## Band gap of KHf2BiO6 (Amm2) versus pressure: search for a target value

For KHf2BiO6 (Amm2), the pressure giving a band gap of 5.09 eV (within 0.01 eV) is determined by HSEsol calculations in VASP. The underlying structures come from a prior relaxation with PBEsol. The available settings are limited to 0, 5, 10 and 15 GPa.

A first run at 15 GPa gives 5.15 eV. With the value of the first run too high at the extreme setting, the search can proceed in one direction only. It continues with 5 GPa, giving 5.02 eV.

A straight line through the two latest results meets the target near 10.4 GPa, so 10 GPa is run next. It gives 5.09 eV. The result is within tolerance, which ends the search after three runs.